At which biaxial strain in the (001) plane does the mean nearest-neighbour distance of GaP (zinc blende) reach 2.365 Å, within 0.001 Å? We answer this with PBEsol calculations in VASP 6.6.1. The choice is limited to -0.75, 0, +0.75 and +1.5 %, the only settings at which runs can be made.

The search begins at +1.5 %, which gives 2.367 Å. Because stretching a crystal usually moves its atoms apart, a value that is too high points to 0 %. That run gives 2.354 Å.

The runs at 0 % and +1.5 % lie on either side of the target, so we go to +0.75 % between them and get 2.360 Å. Neither +0.75 % nor +1.5 % lands within the tolerance, although their results lie on either side of 2.365 Å. Of the two, +1.5 % comes closest, with 2.367 Å. Linear interpolation suggests the target would be met at about +1.29 %.